The task: find one of 13 crystals of three elements whose band gap is 2.67 eV, within 0.20 eV. We calculate candidates one by one with r2SCAN in GPAW 26.7.0. The mean atomic mass needs no new calculation. The table shows it for each candidate.

```
candidate	structure	mean atomic mass (u)
GeSnC2	P3m1	54
ZnGeO3	R3c	37
HgPbTe2	P3m1	166
LaNbO4	C2/c	49
NbMoN2	R-3m	54
CdTiO3	Pmc2_1	42
MgHf4Pt	C2/m	156
LuCuSn	P6_3mc	119
TlPbBr3	R-3c	130
In3Ag2Sn	C2/m	113
Zr2HfO6	P-3m1	51
NaInO2	P6_3/mmc	42
BaNa2S2	P-3m1	49
```

We draw on earlier results for crystals of three elements. In these, a higher mean atomic mass mostly means a smaller band gap. That steers the choice.

The first candidate is In3Ag2Sn. Its band gap comes out as 0.00 eV.

Below the target. Next comes CdTiO3, with a lower mean atomic mass of 42 u. It gives 2.73 eV.

This crystal fits the target of 2.67 eV. We end the search here.